The aim is the volume per atom at which CdTe (zinc blende) has a band gap of 0.98 eV, within 0.03 eV. Runs with revPBE in VASP are used to find it. The available settings are limited to 31.634, 32.922, 34.135, 35.98, 37.479, 38.229 and 38.979 Å³.

The run at 38.979 Å³ comes first and gives 0.48 eV. With the extreme setting, the first result was too low. The search therefore continued on the one remaining side with 38.229 Å³, which gave 0.54 eV.

A linear estimate from the last two results puts the target near 32.73 Å³. The closest setting is 32.922 Å³, which gives 0.98 eV. This is within the tolerance. The search ends after three runs.

The complete sequence of runs is given in the following table.

```
volume per atom (Å³),band gap (eV)
38.979,0.48
38.229,0.54
32.922,0.98
```